We want to find, among 15 crystals of space group Fm-3m, one whose volume per atom is 37.4 Å³ to within 2.0 Å³. Each candidate is calculated in turn with PBE in VASP. The following table gives the known mean atomic mass for every candidate.

```
candidate  mean atomic mass (u)
KS7                       32.94
La3Hf                    148.81
B7C                       10.96
K6SbP                     48.42
CsBa3                    136.22
Ba7O                     122.16
TaSi3                     66.30
YCu6ClO8                  39.60
AgI6                     124.18
TiTa7                    164.31
Ba7B                     121.52
ZnPb6F                   165.95
Zr3Si                     75.44
ZrBr3                     82.73
OsC6                      37.47
```

Since earlier results for crystals of space group Fm-3m show that a higher mean atomic mass mostly goes with a larger volume per atom, this trend serves as a guide in the search.

For B7C, the first candidate, the result is 5.9 Å³. The result is too low. Following the rule of thumb, we pick ZrBr3, which has a higher mean atomic mass of 82.73 u, and obtain 22.8 Å³. A straight line through the last two results puts the target at a mean atomic mass of about 144.73 u. Of the remaining candidates, La3Hf comes nearest with 148.81 u, and it gives 32.1 Å³. That falls short, so a crystal with a higher mean atomic mass is next. For TiTa7, with a mean atomic mass of 164.31 u, we find 18.6 Å³. With TiTa7 the result moved away from the target, so the mean atomic mass does not account for everything. Since the result is too low, we move to ZnPb6F, whose mean atomic mass of 165.95 u is higher. Its result is 38.5 Å³. It matches the target of 37.4 Å³, and the search stops with this crystal.